Tuning the band gap of CdSiCS (P3m1) by strain along [0001] under uniaxial stress

The target is a band gap of 0.626 eV for CdSiCS (P3m1), with a tolerance of 0.008 eV. The setting varied is the strain along [0001] under uniaxial stress. Each run uses PBEsol in GPAW. The set of possible settings was limited to -1.5, -1, -0.5 and 0 %.

We begin at 0 %. The result is 0.573 eV. Since the first setting lies at one end of the range, a result that is too low leaves only one side open. The search moves to −0.5 %. This run gives 0.630 eV. This value meets the target of 0.626 eV within the tolerance. The search is complete. The exact target of 0.626 eV would lie at roughly −0.465 %, by interpolation between the runs.